Matching a target density within crystals that contain rhodium

I want to find which of 14 crystals that contain rhodium has a density of 4.550 g/cm³, within 0.400 g/cm³. I calculate the density one candidate at a time with PBE in VASP.

The mean atomic mass is already known for every candidate and is listed below.

| candidate | structure | mean atomic mass (u) |
|---|---|---|
| TlRh2 | CdI2 type | 137 |
| Pt9Rh7 | P1 | 155 |
| Rh2Re | P6/mmm | 131 |
| Rh2Ru | P6/mmm | 102 |
| NbCd3Rh | Pm-3m | 107 |
| PtRhSe3 | cubic perovskite | 107 |
| CaBeRh | P4/nmm | 51 |
| RhSi | Pnma | 65 |
| Ca3TlRh | P6_3/m | 86 |
| TiRh | P4/mmm | 75 |
| SrRh6 | Pm-3m | 101 |
| Rh2N | P6/mmm | 73 |
| RhRu2 | P4/mmm | 102 |
| SrRhN2 | P4/mmm | 55 |

For crystals that contain rhodium, earlier results suggest that the density is mostly higher when the mean atomic mass is higher. I pick the next candidate with this in mind.

The first candidate is Rh2N, and its density comes out as 9.440 g/cm³. To bring the value down I go to a lower mean atomic mass: CaBeRh at 51 u gives 4.323 g/cm³. The result is close enough to 4.550 g/cm³, which makes this the crystal I was after.